We look for the strain along [0001] under uniaxial stress that brings the transverse strain of ZrTaNb2N4 (P-6m2) to 0.3 %, to within 0.1 %, calculating with r2SCAN in VASP 6.6.1. Only the settings -3, -1.5, +1.5 and +3 % were available for the calculations.

We start at +1.5 %, which gives -0.3 %. The value so far is too low. Since a crystal that is stretched in one direction usually shrinks across it, the next setting should lie on the side that corrects this, so we try -3 %, which gives 0.6 %. From the last two runs, a linear estimate gives about -1.5 %. We take the nearest available setting, -1.5 %, and obtain 0.3 %. With this result inside the tolerance, we can stop the search.

For reference, every run from this section is collected in the following table, in the order it was carried out.

<table>
<tr><th>strain (%)</th><th>transverse strain (%)</th></tr>
<tr><td>1.5</td><td>-0.3</td></tr>
<tr><td>-3</td><td>0.6</td></tr>
<tr><td>-1.5</td><td>0.3</td></tr>
</table>